# Screening films with (010) faces that contain cadmium for a target work function

Which of 8 films with (010) faces that contain cadmium has a work function of 4.112 eV, within 0.050 eV? I calculate the work function with PBEsol in GPAW, one candidate at a time.

Earlier calculations provide the mean nearest-neighbour distance for all candidates, as follows.

| candidate | crystal structure | film | mean nearest-neighbour distance (Å) |
|---|---|---|---|
| InCd3(010) | Immm | 5.5 Å | 2.9095 |
| SrCaCdPt2(010) | Imm2 | 11.7 Å | 2.7719 |
| Zn3CdS4(010) | Amm2 | 4.7 Å | 2.2861 |
| CdCuGe(010) | Ima2 | 12.7 Å | 2.6069 |
| CrCdTe2(010) | R3m | 6.7 Å | 2.6610 |
| CdCoF4(010) | Cmmm | 13.9 Å | 2.0612 |
| MgZn2CdO4(010) | Amm2 | 11.8 Å | 1.9411 |
| In2CdSn3(010) | – | 10 Å, Cd at the surface | 3.0543 |

The choice follows what earlier results show for films with (010) faces that contain cadmium, namely that the work function tends to fall as the mean nearest-neighbour distance rises.

I start with CrCdTe2(010), which gives 4.571 eV. Above the target. A crystal with a larger mean nearest-neighbour distance comes next, InCd3(010) with 2.9095 Å, giving 4.114 eV. This is the crystal I was looking for, so the search ends here.